The share of Ge replaced by Sn that gives GeS2 (I-42d) a chosen mean nearest-neighbour distance

The target is a mean nearest-neighbour distance of 2.250 Å for GeS2 (I-42d), within 0.006 Å. The setting to vary is share of Ge replaced by Sn. Each run uses r2SCAN in the unnamed plane-wave code. The settings at which a calculation may be performed are restricted to 0, 25, 50, 75 and 100 %.

A first calculation at 75 % gives 2.331 Å. Too high so far. One point cannot show the trend. The next run is at 25 %, and it gives 2.239 Å. The results at 25 % and 75 % bracket the target. A run at 50 % lies in between. It gives 2.254 Å. The target is 2.250 Å, and this is within the tolerance. We stop here.